The goal is a mean nearest-neighbour distance of 2.731 Å for InCuI4 (C2/m), with a tolerance of 0.005 Å, and the setting we vary is the pressure. Each run is an LDA calculation in CP2K 2026.2. We can only run the calculation at a fixed set of settings, namely 0, 2, 4 and 8 GPa.

So first we try 4 GPa. That gives 2.775 Å. The value so far is too high. We know that pressure usually brings the atoms closer together, so the next setting should lie on the side that corrects this. That points to 8 GPa, which gives 2.733 Å. With 2.733 Å at 8 GPa, the target is met, after two runs altogether.